Here's the question: at which share of In replaced by Al does the density of YIn3N4 (R-3m) reach 6.93 g/cm³, to within 0.20 g/cm³? We answer it with PBEsol calculations in VASP. Our options for the calculation are 0, 33.3, 50, 83.3 and 100 %. Any answer has to be one of these.

Starting with 83.3 %, the result is 5.43 g/cm³. The result is too low. To find out which way to go, we need a second point, taken at 50 %, and it comes out at 6.51 g/cm³. A linear estimate from the last two runs points to about 37 %. Taking the nearest available setting, 33.3 %, we get 6.97 g/cm³. Close enough to 6.93 g/cm³, and the search ends after three runs.